Among 13 crystals that contain arsenic, we look for one with a band gap of 3.181 eV, to within 0.100 eV. Candidates are calculated one after another with HSE06@PBE in GPAW 26.7.0. The structures used here come from an earlier relaxation with PBEsol.

The mean atomic mass of each candidate is already known and is listed below.

| candidate | structure | mean atomic mass (u) |
|---|---|---|
| BaGa2As2 | P2_1/c | 85.3 |
| Sn2As2O7 | P2_1/c | 45.4 |
| Ga3AlAs4 | Pc | 67.0 |
| AgAsO2 | C2/m | 53.7 |
| GaIn5As2P4 | P1 | 76.5 |
| Ga4SbAs2P3 | Cm | 64.3 |
| AlGa2AsP2 | I-4m2 | 50.5 |
| AlGa7As5P3 | Pm | 61.4 |
| Al4SbAsP2 | I-4 | 45.8 |
| Li2BiAsO6 | R3 | 39.4 |
| Al2GaAs3 | Imm2 | 58.1 |
| GaIn3As2P2 | Cm | 78.2 |
| InAsO4 | P3_121 | 42.3 |

The choice of candidate rests on a trend from earlier results for crystals that contain arsenic. Those with a higher mean atomic mass mostly show a smaller band gap. For the first candidate, GaIn3As2P2, the result is 0.873 eV. The result is too low. With a lower mean atomic mass of 45.8 u, Al4SbAsP2 is next and gives 1.823 eV. This is too low, so the next candidate has a lower mean atomic mass: Li2BiAsO6, at 39.4 u. It gives 3.158 eV. That meets the tolerance. The search ends here after three runs.